**The volume per atom of WO3 (ReO3 type) as a function of strain along [001] under uniaxial stress**

To pin down the strain along [001] under uniaxial stress at which WO3 (ReO3 type) had a volume per atom of 13.73 Å³, within 0.02 Å³, a series of WC runs was made in SIESTA. Only a fixed set of settings was available for the simulations: -1.6, -0.8, 0, +0.8 and +1.6 %.

At 0 %, the starting point, the result was 13.77 Å³. The value so far was too high. Since stretching a crystal usually gives it more volume, the next run used -0.8 %, which gave 13.67 Å³. Although 13.73 Å³ fell between the values for -0.8 % and 0 %, neither was within the tolerance, and no setting lay between them. 0 % was the closer, giving 13.77 Å³. A straight-line estimate between the pair placed the target at about -0.32 %.